I looked for the strain along [110] under uniaxial stress at which the volume per atom of Zn3P2 (P4_2/nmc) reaches 18.02 Å³, within 0.01 Å³, by calculating it with MACE-MPA-0+D3(BJ) in MACE 0.3.16. Only -3, -2, -1 and 0 % can be used as settings.

I started at 0 %, which gives 18.07 Å³.

At this point the result was too high. It is known that stretching a crystal usually gives it more volume, so the next run used -2 % and gave 17.98 Å³.

A straight line through the last two runs reaches the target at about -1.1 %. The nearest available setting is -1 %, which gives 18.02 Å³.

That is close enough to the target of 18.02 Å³, and no further runs were needed.